For Mn3CdSe4 (P3m1), we searched for the biaxial strain in the (0001) plane yielding a density of 4.48 g/cm³ within 0.01 g/cm³, with each run calculated at the MACE-MPA-0 level in MACE. Runs can be carried out only at 0, +0.8, +1.6 and +2.4 %, with no intermediate settings.

Starting at +1.6 %, we obtain 4.41 g/cm³.

With the current value too low, the choice of the next setting follows from the fact that stretching a crystal usually lowers its density. Accordingly, +0.8 % is calculated next and yields 4.44 g/cm³.

The linear estimate based on the last two runs is about -0.27 %, and the closest setting that can be used, 0 %, gives 4.47 g/cm³.

With this result inside the tolerance, the search stops, having taken three runs in total.